Reaching a chosen lattice parameter b in In5Sb2As3 (Cm) by adjusting the share of In replaced by Hg

This work finds, by PBE calculations with VASP, the share of In replaced by Hg for which the lattice parameter b of In5Sb2As3 (Cm) equals 4.475 Å to within 0.003 Å. We considered exclusively the values 0, 6.67, 10 and 20 %.

A first calculation at 20 % returns 4.441 Å.
Here the first setting, taken from one end of the range, gave too low a result. Consequently, the search moves to 6.67 %, which gives 4.476 Å.
Since this matches the target of 4.475 Å within the tolerance, no further runs are needed.